To find the thickness of a film with (11-20) faces at which the band gap of CdS (wurtzite) comes to 2.96 eV (within 0.02 eV), I did a series of HSE06@PBE calculations with GPAW. For the geometries, I used structures relaxed with PBEsol. For the setting itself, the options are limited to 6.2, 8.3, 10.3 and 12.4 Å.

Starting at 8.3 Å, the calculation gave 2.80 eV.

It came out too low. To find out which way to go, I ran 12.4 Å as well and got 2.58 eV.

Since the last step went the wrong way, I switched to 6.2 Å on the other side and got 2.97 eV.

This lands close enough to the target of 2.96 eV, and the search ended after three runs.